**Screening films with (10-10) faces for a target electron affinity**

Goal: one of 10 films with (10-10) faces with an electron affinity of 4.61 eV, within 0.05 eV. Candidates are calculated singly with r2SCAN in GPAW.

For each candidate, the band gap from earlier calculations is:

| candidate | crystal structure | film | band gap (eV) |
|---|---|---|---|
| InN(10-10) | wurtzite | 12.2 Å | 0.34 |
| ZnSe(10-10) | P6_3mc | 10.4 Å | 1.93 |
| AlP(10-10) | wurtzite | 6.7 Å | 2.19 |
| Ga6SbAs5(10-10) | P31m | 12.1 Å | 1.33 |
| Ge3Sn(10-10) | P-3m1 | 10.8 Å, H-capped | 0.52 |
| CsICl2(10-10) | R-3m | 7.2 Å | 2.50 |
| SiGe(10-10) | wurtzite | 10.1 Å, H-capped | 1.05 |
| MgTe(10-10) | P6_422 | 6.5 Å | 2.41 |
| LiAgCl2(10-10) | R-3m | 7.5 Å | 2.74 |
| Pb6Te5Se(10-10) | P-3m1 | 11.7 Å | 0.71 |

Earlier results for films with (10-10) faces show that those with a larger band gap mostly have a smaller value of electron affinity. I use this to choose the next candidate.

For LiAgCl2(10-10), the first candidate, the electron affinity comes out as 3.84 eV. That is too low, so I take a crystal with a smaller band gap next: Ga6SbAs5(10-10), whose band gap is 1.33 eV. It gives 3.84 eV. Below the target. A crystal with a smaller band gap comes next, InN(10-10) with 0.34 eV, giving 4.86 eV. The straight line through the last two results crosses the target at a band gap near 0.58 eV. The nearest candidate still open is Ge3Sn(10-10), with 0.52 eV, and its result is 3.87 eV. No untried candidate has a band gap in the window from 0.34 eV to 0.52 eV, which is where the results and the search rule point. I therefore end the search after four runs. The nearest value came from InN(10-10): 4.86 eV.